Which of the films that contain gallium has the wanted band gap

Problem: which of 8 films that contain gallium has a band gap of 1.02 eV, within 0.07 eV? I calculate the band gap with r2SCAN in VASP, one candidate at a time. The table below shows the mean nearest-neighbour distance for every candidate, taken from earlier calculations.

| candidate | crystal structure | film | mean nearest-neighbour distance (Å) |
|---|---|---|---|
| GaIn2Sb2As(010) | Imm2 | 8.6 Å | 2.7866 |
| Ga2O3(100) | C2/m | 17.9 Å | 1.8679 |
| Al2GaInSb2P2(010) | Cm | 10.4 Å | 2.4593 |
| AlGa2Sb2As(11-20) | P3m1 | 8.5 Å | 2.5447 |
| AlGa2N3(100) | Cmc2_1 | 14.2 Å | 1.8857 |
| GaCuSe2(110) | I-42d | 7.9 Å | 2.3608 |
| GaTlTe2(100) | I4/mcm | 8.4 Å | 2.8448 |
| GaIn2P3(010) | Imm2 | 6.1 Å | 2.4461 |

I choose using a trend from earlier results for films that contain gallium: where the mean nearest-neighbour distance is larger, the band gap is mostly smaller.

First I calculate GaCuSe2(110): 1.43 eV. The value is too high, so the next candidate is AlGa2Sb2As(11-20), with a larger mean nearest-neighbour distance of 2.5447 Å. It yields 1.04 eV. This is the crystal I was looking for, found after two runs.